Suppose we need a minimum direct gap of 2.782 eV, within 0.200 eV, and have 11 crystals that contain lanthanum to choose from. Using HSE06 in VASP 6.6.1, we calculate the minimum direct gap of one candidate after another. The structures used here come from an earlier relaxation with r2SCAN, a different method.

Each candidate's mean atomic mass is already available:

| candidate | mean atomic mass (u) |
|---|---|
| LaLuAl2O6 (P4/mmm) | 46.38 |
| LaAlO3 (R-3c) | 42.78 |
| LaTiNO2 (Pmma) | 46.56 |
| LaCoO3 (R-3c) | 49.17 |
| NaLi2LaSb2 (P-3m1) | 69.88 |
| KLaHf2O6 (P4/mmm) | 63.10 |
| LaAgSe2 (P2_12_12_1) | 101.18 |
| La2HfS2N2 (P-6m2) | 78.35 |
| CaLaScO4 (I4mm) | 41.13 |
| LaMg2TaO6 (C2/m) | 46.45 |
| LaAlO3 (cubic perovskite) | 42.78 |

Earlier results for crystals that contain lanthanum show that those with a higher mean atomic mass mostly have a smaller minimum direct gap. We use this to guide the choice.

First comes CaLaScO4: 3.963 eV. That is too high, so the next crystal should have a higher mean atomic mass: LaCoO3, with 49.17 u. It gives 2.674 eV. So this is the crystal we wanted, found after two runs.